The task is to pick, from 12 crystals of four elements, a crystal whose Debye temperature is 647 K, within 20 K. The Debye temperature is computed with PET-OMAD-S in UPET, one candidate after another. For each candidate we already have the mean nearest-neighbour distance from earlier calculations:

\begin{tabular}{lrr}
\hline
candidate & structure & mean nearest-neighbour distance (Å) \\
\hline
HfTiTa2Si8 & Pm & 2.5150 \\
Li4Zn4AsP3 & P-43m & 2.4705 \\
AlIn4Sb2As3 & R3m & 2.6215 \\
Al2GaAs2P & Cm & 2.3952 \\
K2TaNbO6 & Fm-3m & 2.1578 \\
ZrTa3Nb4N8 & P3m1 & 2.1882 \\
Zr2NbCN2 & I4mm & 2.2262 \\
Si3Ge2SnC2 & Cmm2 & 2.0844 \\
Li2Al2Te3Se & C2 & 2.5233 \\
SrZnPdSi2 & I-4m2 & 2.6056 \\
GaIn4BP6 & Cm & 2.3257 \\
AlIn4Sb4As & R3m & 2.7184 \\
\hline
\end{tabular}

Earlier results for crystals of four elements suggest that a larger mean nearest-neighbour distance usually goes with a lower Debye temperature, and we use that to guide the choice. First up is AlIn4Sb4As, and its Debye temperature is 217 K. Too low, so the next choice is K2TaNbO6, whose mean nearest-neighbour distance is smaller at 2.1578 Å. The result is 628 K. So this is the one, and the search ends after two runs.